We searched among 16 crystals of three elements for one with a minimum direct gap of 0.89 eV, within 0.20 eV, calculating the minimum direct gap of one candidate at a time with TPSS in VASP. The calculations started from structures that had been relaxed with PBEsol.

For every candidate, the mean atomic mass had been known beforehand. The table below gave it.

| candidate | structure | mean atomic mass (u) |
|---|---|---|
| NaNbO3 | R3c | 33 |
| CsClO3 | P2_1/m | 43 |
| InAlSb2 | F-43m | 96 |
| Si5GeN8 | I-4 | 23 |
| SrTiO3 | cubic perovskite | 37 |
| Al3GaO6 | R3 | 25 |
| SnC2O6 | C222 | 27 |
| Fe3RuC4 | R3 | 40 |
| KClO3 | P2_1/m | 25 |
| K2PdF4 | P4/mmm | 37 |
| In4BrCl3 | P4/mmm | 81 |
| HfSi5N8 | I-4 | 31 |
| Si3SnO8 | P3 | 28 |
| LuBS3 | R-3c | 56 |
| LiTaO3 | R3c | 47 |
| Si4GeC5 | P3m1 | 25 |

The choice was guided by earlier results for crystals of three elements: among them, a higher mean atomic mass mostly came with a smaller minimum direct gap. For the first candidate, Si4GeC5, the calculation gave 2.70 eV. Being too high, the result led to the choice of LiTaO3, a crystal with a higher mean atomic mass of 47 u, which yielded 3.89 eV. The calculation for LiTaO3 moved the result away from the target. The rule of thumb had not held here, so mean atomic mass could not be the whole story, and we went on. Since the last result was too high, a candidate with a higher mean atomic mass was taken. For In4BrCl3 (81 u), 0.84 eV was obtained. With the value inside the tolerance around the target of 0.89 eV, this crystal was the answer, found after three runs.